## Screening of point defects in crystals that contain oxygen for change in volume per atom

The search seeks, among 10 point defects in crystals that contain oxygen, one with a change in volume per atom of 1.488 % to within 0.200 %, calculating each candidate in turn with PBEsol in VASP 6.6.1.

From earlier calculations, the candidates have the following distances to the site's neighbours.

| candidate | crystal structure | defect | mean distance to neighbours (Å) |
|---|---|---|---|
| RbKSn2O3 | R-3m | 25% Sb, +1% biaxial strain in the (0001) plane | 2.022 |
| Ba2NbFeO6 | P4/mmm | 4.17% Cl | 2.400 |
| TiO2 | Pnma | 6.25% N | 1.880 |
| Mg3ZnGe2O8 | R-3m | Si-doped, cell of 28 atoms | 1.680 |
| IrO2 | P4_2/mnm | W-doped, cell of 24 atoms | 1.951 |
| BaAl2Si2O8 | P-3 | Sn-doped, cell of 39 atoms | 1.930 |
| BaZrO3 | cubic perovskite | 16.7% N | 2.174 |
| MgO2 | R-3m | Sc-doped, cell of 24 atoms | 2.104 |
| GaPbBO4 | Pnma | Si-doped, cell of 28 atoms | 1.818 |
| BaTiO3 | R3m | Sn-doped, −3% biaxial strain in the (0001) plane, cell of 35 atoms | 2.043 |

Earlier results for point defects in crystals that contain oxygen show that those with a larger distance to the site's neighbours mostly have a larger change in volume per atom, which guides the choice of candidates.

The first candidate, Si-doped Mg3ZnGe2O8, gives a change in volume per atom of −1.612 %. Too low, so the search turns to a larger distance to the site's neighbours, choosing TiO2 with 6.25% N (1.880 Å), which gives 1.492 %. It is thus the crystal sought, found after two runs.